The question here is at which share of As replaced by Sb the density of ZnGaAsS (R3m) reaches 4.685 g/cm³, within 0.009 g/cm³. We answer it with PET-OMat-S calculations in UPET. The settings we can run are 0, 33.3, 66.7 and 100 %, and those are the only ones available to us.

First we try 100 %. The result is 4.725 g/cm³. Starting at the edge of the available settings gave a value above what we want. Nothing lies past that edge, so the search can only continue inward, with 33.3 %. That run gives 4.620 g/cm³. If we draw a straight line through the last two points, it hits the target near 75 %. So we run at 66.7 %, the closest available setting, and get 4.681 g/cm³. That is within the tolerance, and the search stops after three runs.

To keep track, this is the full list of runs, in the order they were done.

| share replaced (%) | density (g/cm³) |
|---|---|
| 100 | 4.725 |
| 33.3 | 4.620 |
| 66.7 | 4.681 |